Screening films that contain aluminium for a target ionisation energy

Target: an ionisation energy of 6.3 eV within 0.1 eV, among 12 films that contain aluminium. Each candidate is calculated in turn with PBEsol+D3 in GPAW. Structures had been relaxed with PBE before these calculations.

The table lists the band gap of each candidate, as obtained in earlier calculations.

```
candidate             crystal structure                     film  band gap (eV)
Al2O3(0001)                        R-3c                    4.4 Å          3.408
AlGa3As2P2(010)                      Cm                    4.0 Å          1.861
AlGaInAs3(11-20)                   P3m1                    4.2 Å          1.679
GaAlN2(100)                      Pmn2_1                    9.5 Å          2.335
Al5Ga5Sb4As6(11-20)                   –  10 Å, Sb at the surface          0.344
AlIn2AsP2(11-20)                   P3m1                    6.2 Å          0.629
Al2PN(11-20)                       P3m1                    7.0 Å          1.472
GaAlAs2(11-20)                        –  10 Å, As at the surface          0.783
Al3Ga3Sb3As2P(10-10)               P31m                   18.8 Å          0.477
LiAlO2(001)                    P4_12_12                    6.3 Å          3.802
Al5Ga5As6P4(11-20)                    –   10 Å, P at the surface          0.791
GaAlP2(100)                       P-4m2                    5.8 Å          0.472
```

The choice is guided by earlier results for films that contain aluminium: where the band gap is larger, the ionisation energy is mostly higher as well.

The first candidate is Al2PN(11-20), with an ionisation energy of 5.2 eV.

This is too low, so a crystal with a larger band gap comes next: Al2O3(0001), with 3.408 eV. It gives 5.6 eV.

Too low, hence a larger band gap. LiAlO2(001), at 3.802 eV, gives 6.3 eV.

This crystal meets the target 6.3 eV within the tolerance and ends the search after three runs.